## Which of the crystals that contain boron has the wanted mean nearest-neighbour distance

We have 10 crystals that contain boron and want one whose mean nearest-neighbour distance is 1.9877 Å, plus or minus 0.0300 Å. One candidate at a time, we calculate it with PBE in GPAW. What we already know for every candidate is the mean atomic mass, listed here.

| candidate | structure | mean atomic mass (u) |
|---|---|---|
| LaB12 | Fm-3m | 20.66 |
| LiCuSi2B2 | P-3m1 | 24.71 |
| KBH4 | F-43m | 8.99 |
| FeCoMo4B4 | P4/m | 54.18 |
| BNO2 | Pmm2 | 14.20 |
| Ag3BSe3 | R-3c | 81.62 |
| CaPbB4C4 | I422 | 33.86 |
| VB2 | P6_3/mmc | 24.19 |
| AlGa2BN4 | Amm2 | 29.16 |
| Ga2BP3 | P3m1 | 40.53 |

Among crystals that contain boron, a higher mean atomic mass has mostly gone with a larger mean nearest-neighbour distance in earlier results, so we can use the mean atomic mass as a guide. So we try LiCuSi2B2 first, and the mean nearest-neighbour distance is 2.2166 Å. The result is above the target, so we pick a crystal with a lower mean atomic mass, namely KBH4 at 8.99 u, and get 1.4920 Å. The linear estimate says a mean atomic mass of about 19.74 u. The best match left is LaB12, with 20.66 u, and it comes out at 1.8501 Å. If we draw a straight line through the last two points, the target sits at a mean atomic mass near 25.14 u. The closest remaining candidate is VB2, at 24.19 u, which gives 1.8783 Å. So where does that leave us? Going by the results so far and the rule we used to steer the search, the crystal we want should have a mean atomic mass somewhere between 24.19 u and 24.71 u. None of the candidates we haven't tried yet falls in that window. The closest we got was VB2, at 1.8783 Å, so after four runs this is where the search ends without a match.